At what biaxial strain in the (001) plane does the volume per atom of Cs2Ge2Br3Cl3 (Cm) come to 29.558 Å³, within 0.090 Å³? I answered this with LDA calculations in VASP. It should be said that runs could only be carried out at -1.2, 0, +1.2 and +2.4 %, and no intermediate settings were considered.

I started at −1.2 %, which gives 28.952 Å³. It is known that stretching a crystal usually gives it more volume. As the result up to this point was too low, this pointed towards +1.2 %, which gave 30.201 Å³.

A linear estimate from the last two runs puts the target at roughly 0.0 %, so the next run was at 0 %, the closest setting available. It gives 29.561 Å³. As this falls within the tolerance, no further runs were needed.